Among 10 crystals of space group P-4m2, one with a maximum zone-centre phonon frequency without LO shift of 442.8 cm⁻¹, within 20.0 cm⁻¹, is sought. Calculations use optB88-vdW in CP2K 2026.2, for one candidate at a time.

The following table lists the mean nearest-neighbour distance of the candidates. All values come from earlier calculations.

```
candidate  mean nearest-neighbour distance (Å)
GeSn2C                                  2.4064
GePb2C                                  2.5094
YGaN2                                   2.0967
ZnSnAs2                                 2.5494
ZnSnSb2                                 2.7418
KInSe2                                  2.7821
Pt2NCl                                  2.1620
Pt2BrN                                  2.2045
ZrHfO4                                  2.0698
ZnSnP2                                  2.4472
```

The choice follows a trend seen in earlier results for crystals of space group P-4m2. Those with a larger mean nearest-neighbour distance mostly have a lower maximum zone-centre phonon frequency without LO shift.

The first candidate is YGaN2. Its maximum zone-centre phonon frequency without LO shift comes out at 601.2 cm⁻¹. The result is too high. We turn to a larger mean nearest-neighbour distance and choose GeSn2C (2.4064 Å). It yields 433.7 cm⁻¹. This meets the target of 442.8 cm⁻¹, so the search ends here.